# A target ionisation energy among films with (010) faces

Among 9 films with (010) faces, the aim is to find one with an ionisation energy of 4.19 eV, within 0.10 eV, calculating one candidate at a time with PBEsol in Quantum ESPRESSO.

From earlier calculations, the mean nearest-neighbour distance is available for every candidate. These values appear in the table that follows.

| candidate | crystal structure | film | mean nearest-neighbour distance (Å) |
|---|---|---|---|
| ScGaN2(010) | Pmc2_1 | 17.8 Å | 1.976 |
| CaCdS2O8(010) | Amm2 | 6.9 Å | 1.618 |
| HfTiO4(010) | P2_1/m | 5.8 Å | 1.850 |
| ZrS2(010) | P2_1/c | 9.5 Å | 2.451 |
| YIn2Cu3O6(010) | C2/m | 10.1 Å | 1.896 |
| GaAuO3(010) | Cc | 6.3 Å | 1.883 |
| Al2In2BAs5(010) | Cm | 4.0 Å | 2.291 |
| MgV2O6(010) | C2/m | 5.2 Å | 1.721 |
| CsBaI3(010) | Pnma | 10.5 Å | 3.413 |

As earlier results for films with (010) faces show, those with a larger mean nearest-neighbour distance tend to have a lower ionisation energy, which serves as a guide in choosing candidates.

The first candidate is GaAuO3(010), with an ionisation energy of 6.53 eV. Since the value is too high, a crystal with a larger mean nearest-neighbour distance is chosen next. This is ZrS2(010), with 2.451 Å, and it gives 4.14 eV. With this result inside the tolerance, the search among crystals ends after two runs.